We seek the pressure at which the Fermi velocity of NbMoN2 (P3m1) reaches 3.138 ×10⁵ m/s within 0.006 ×10⁵ m/s, using calculations with PBEsol in CP2K 2026.2. Structural relaxation was carried out beforehand with PBE. Computations were restricted to 0, 2, 4 and 8 GPa.

Starting at 0 GPa, the result is 3.164 ×10⁵ m/s.

The first run used an extreme setting and gave a value above the target, so only settings on one side remain. The next is 4 GPa, which gives 3.109 ×10⁵ m/s.

From a straight line through the last two results, the target lies at about 1.9 GPa. We run at 2 GPa, the nearest setting available, and obtain 3.136 ×10⁵ m/s.

This is within tolerance of the target, and the search ends.